# A target lattice parameter a for NiB (Cmcm): search over the share of Ni replaced by Cu

The task is set for NiB (Cmcm). At which share of Ni replaced by Cu does its lattice parameter a come to 2.98 Å, within 0.01 Å? Calculations with r2SCAN+rVV10 in the unnamed code are used to answer this. Only the settings 0, 8.33, 12.5 and 25 % are available for runs.

The starting point is 12.5 %. There, 2.93 Å is found. Too low a value is obtained. One run does not show the direction. A second run is therefore made at 8.33 %, with 2.92 Å. The wrong way was taken. The search turns back, to 25 %. There, 2.98 Å is found. This lies within the tolerance of the target. The search is finished after three runs.